**Finding a crystal with a given maximum zone-centre phonon frequency without LO shift among crystals of two elements**

Our goal is a crystal with a maximum zone-centre phonon frequency without LO shift of 214.8 cm⁻¹, allowing 8.0 cm⁻¹ either way. There are 9 crystals of two elements to choose from, and each calculation, done with MACE-MPA-0 in MACE 0.3.16, covers one of them. Here is the mean nearest-neighbour distance of each candidate, taken from earlier calculations.

\begin{tabular}{lr}
\hline
candidate & mean nearest-neighbour distance (Å) \\
\hline
SiSn (wurtzite) & 2.608 \\
HfO2 (fluorite) & 2.197 \\
InTe (rock salt) & 3.148 \\
CuRu (P3m1) & 2.610 \\
Al4Ge (R-3m) & 2.478 \\
HfGe (rock salt) & 2.709 \\
PdPt3 (I4/mmm) & 2.800 \\
Fe7Ni2 (P-31m) & 2.526 \\
InP (wurtzite) & 2.586 \\
\hline
\end{tabular}

For crystals of two elements, earlier results show the mean nearest-neighbour distance and the maximum zone-centre phonon frequency without LO shift mostly moving in opposite directions, so a larger mean nearest-neighbour distance suggests a lower maximum zone-centre phonon frequency without LO shift. That guides our choice.

We start with Al4Ge, which gives 354.4 cm⁻¹.

Since the result exceeds the target, the next candidate has a larger mean nearest-neighbour distance. This is HfGe (2.709 Å), which gives 162.1 cm⁻¹.

The last two results define a straight line that meets the target at a mean nearest-neighbour distance of around 2.646 Å. The nearest remaining crystal is CuRu (2.610 Å), which gives 236.4 cm⁻¹.

The search ends without finding a suitable crystal. By our rule and the values computed so far, the mean nearest-neighbour distance should lie between 2.610 Å and 2.709 Å, yet none of the remaining candidates falls there. The closest result was for CuRu, which gave 236.4 cm⁻¹.